Which of 11 crystals that contain bismuth has a band gap of 2.167 eV, within 0.100 eV? To find out, I calculated the band gap of the candidates one at a time with HSEsol in VASP 6.6.1. Before these calculations, the structures were relaxed with PBE.

Each candidate's mean atomic mass, known in advance, is given below:

| candidate | structure | mean atomic mass (u) |
|---|---|---|
| LaAl2BiO6 | P4/nbm | 50 |
| SnBi2Te4 | I-4m2 | 150 |
| SrCuBiS3 | Cmcm | 76 |
| AlGa2BiN4 | Pm | 54 |
| YAlBi2O6 | P4/mmm | 63 |
| SrMnFeBiO6 | R3 | 50 |
| Cr2AgBiO8 | I-4 | 46 |
| KBiS2 | R-3m | 78 |
| Li2BiSbO6 | P4/m | 44 |
| GeSnBi2O7 | Imma | 66 |
| GaInBiAs | P3m1 | 117 |

To choose the next candidate, I relied on earlier results for crystals that contain bismuth: those with a higher mean atomic mass mostly show a smaller band gap. The first calculation, for GeSnBi2O7, gave 3.614 eV. Since this exceeds the target, I turned to a crystal with a higher mean atomic mass, namely GaInBiAs (117 u), and obtained 0.000 eV. Joining the last two results by a straight line suggests a mean atomic mass of about 86 u. I took KBiS2 (78 u), the nearest of those left, and obtained 1.998 eV. On a straight line through the two latest results, the target corresponds to a mean atomic mass of about 75 u. Among the remaining crystals, SrCuBiS3 is closest at 76 u. It gave 2.228 eV. This is the crystal sought. The search took four runs in total.